# Screening crystals that contain gallium for a target transverse speed of sound

Among 11 crystals that contain gallium, which one has a transverse speed of sound of 2.251 km/s to within 0.050 km/s? I find out by calculating candidates one by one with PET-OMat-S, in UPET. The mean atomic mass of each candidate is already known and is listed below.

```
candidate     structure  mean atomic mass (u)
AlGa5Sb3As2P         Pm                    77
Al2GaInSb4           P1                    91
Ga2AsP             R-3m                    61
GaPt2             P-62m                   153
GaInN2             P3m1                    53
GaIn3As4           Amm2                    89
Ga2S3              R-3c                    47
GaCd3N            Pm-3m                    84
AlGaInSb3          Pmm2                    96
Ga3InSb2As2        P3m1                    90
V6GaPb             Pm-3                    73
```

Among crystals that contain gallium, a higher mean atomic mass has mostly gone with a lower transverse speed of sound in earlier results. I let this guide which candidate to try.

1. A first calculation, for AlGaInSb3, gives a transverse speed of sound of 2.150 km/s.
2. To bring the value up I take Al2GaInSb4, whose mean atomic mass of 91 u is lower. It yields 2.277 km/s.

This is the crystal I was looking for.